# Finding a crystal with a target minimum direct gap among crystals that contain aluminium

The aim is to find, among 13 crystals that contain aluminium, one with a minimum direct gap of 1.174 eV to within 0.100 eV. Each candidate is calculated in turn with PBE+D3 in CP2K. Structures used here come from earlier relaxations with PBE+D3(BJ).

The known mean atomic mass of all candidates is listed in the following table.

| candidate | mean atomic mass (u) |
|---|---|
| AlGa3B4P4N4 (P-6m2) | 28.7 |
| Al3Ga5Se8 (P3m1) | 66.3 |
| Al2SeS (P-6m2) | 41.2 |
| AlBN2 (Amm2) | 16.5 |
| AlB2N3 (Amm2) | 15.1 |
| AlB5PN5 (Amm2) | 15.2 |
| Al2AsNO8 (P222) | 22.6 |
| AlB5P2N4 (Cm) | 16.6 |
| AlInSe2 (Cm) | 74.9 |
| Al2SeS (R3m) | 41.2 |
| AlAuSe2 (Pmn2_1) | 95.5 |
| Al2AsPO8 (P222) | 24.0 |
| Al2SbAsO8 (P222) | 31.6 |

In earlier results for crystals that contain aluminium, the mean atomic mass and the minimum direct gap mostly moved in opposite directions, with a higher mean atomic mass matching a smaller minimum direct gap. This informs which candidate comes next.

The first result, for AlB5PN5, is 1.299 eV. The result exceeds the target. We move to a higher mean atomic mass and take AlB5P2N4 (16.6 u), which yields 1.288 eV. Too high. The next choice is Al2AsNO8, whose mean atomic mass of 22.6 u is higher, and its result is 2.764 eV. Against the rule of thumb, Al2AsNO8 took the value further from the target. The mean atomic mass alone does not decide the outcome, and we go on. Since the value is above the target, we turn to Al3Ga5Se8, with a higher mean atomic mass of 66.3 u. It returns 1.189 eV. The result is close enough to 1.174 eV, and this crystal completes the search.